### The minimum direct gap across crystals of three elements and the choice of a candidate

The task is to identify, among 13 crystals of three elements, a crystal whose minimum direct gap equals 2.2 eV within 0.1 eV. Calculations are performed with PBE in VASP 6.6.1 for one candidate at a time. As a preliminary step, the crystal structures had been relaxed with LDA, and these structures were then used unchanged.

Already available for every candidate is the mean atomic mass, listed in the following table.

```json
[
  {"candidate": "RbGaF4", "structure": "I-4m2", "mean atomic mass (u)": 39},
  {"candidate": "Zr3HfS8", "structure": "P-4m2", "mean atomic mass (u)": 59},
  {"candidate": "MgZn2S3", "structure": "Cm", "mean atomic mass (u)": 42},
  {"candidate": "Ca2FeI6", "structure": "Fm-3m", "mean atomic mass (u)": 100},
  {"candidate": "Sr2FeI6", "structure": "Fm-3m", "mean atomic mass (u)": 110},
  {"candidate": "GaAlSb2", "structure": "R3m", "mean atomic mass (u)": 85},
  {"candidate": "InCuTe2", "structure": "I-42d", "mean atomic mass (u)": 108},
  {"candidate": "Ba2I2O", "structure": "Ibam", "mean atomic mass (u)": 109},
  {"candidate": "ScInN2", "structure": "Pmmn", "mean atomic mass (u)": 47},
  {"candidate": "SnSiO4", "structure": "Cmmm", "mean atomic mass (u)": 35},
  {"candidate": "In2AsP", "structure": "P3m1", "mean atomic mass (u)": 84},
  {"candidate": "TaNO", "structure": "P2_1/c", "mean atomic mass (u)": 70},
  {"candidate": "LaTaO4", "structure": "Cmc2_1", "mean atomic mass (u)": 64}
]
```

Among crystals of three elements, a higher mean atomic mass has in earlier results mostly gone together with a smaller minimum direct gap. The search uses this to decide which candidate to try. We begin with Ca2FeI6, and the calculation gives 0.6 eV. Since the result lies below the target, we turn to a crystal with a lower mean atomic mass, namely TaNO at 70 u. It gives 2.2 eV. That agrees with the target of 2.2 eV closely enough, so this is the crystal in question, and the search stops.